The question here is at which strain along [001] under uniaxial stress the minimum direct gap of La2LuAlO6 (C2/m) comes within 0.006 eV of 4.431 eV. I answered it with r2SCAN calculations in VASP 6.6.1. Only the settings -1.6, -0.8, 0, +0.8 and +1.6 % are open to calculation here.

The first run, at −1.6 %, gives 4.447 eV. The first run was at an extreme setting and gave a value that was too high. Only settings on one side of it remain, so I continued with −0.8 %, which gives 4.432 eV. That result lies close enough to the target of 4.431 eV, and the search stops after two runs.